For SnO (P4/nmm), the share of Sn replaced by Ge is varied until the mean nearest-neighbour distance reaches 2.07 Å within 0.01 Å. Each run is an r2SCAN+rVV10 calculation in the unnamed code. Results are available for 0, 25, 50, 75 and 100 %, and nowhere in between.

Starting at 25 % gives a value of 2.12 Å. Too high so far. A single point cannot tell which way the value moves, so another run is made at 75 %, giving 2.07 Å. The run at 75 % meets the target with 2.07 Å. In total, two runs were needed.